The question: at which biaxial strain in the (0001) plane does the in-plane stress of Ga2TeSe (P6_3mc) reach -3.29 GPa, within 0.30 GPa? Calculations with PBE+D3(BJ) in GPAW answer it. Only the settings -3, -1.5, +1.5 and +3 % are open to us.

The first run, at +3 %, gives 2.44 GPa.
So far the value is too high. We know that more stretching needs more tensile stress. The search therefore moves to -1.5 %. The result is -1.51 GPa.
By a linear estimate, the target lies at about -3.5 %. The nearest setting available is -3 %, which yields -3.25 GPa.
The target was -3.29 GPa. This result lies within the tolerance, so we stop after three runs.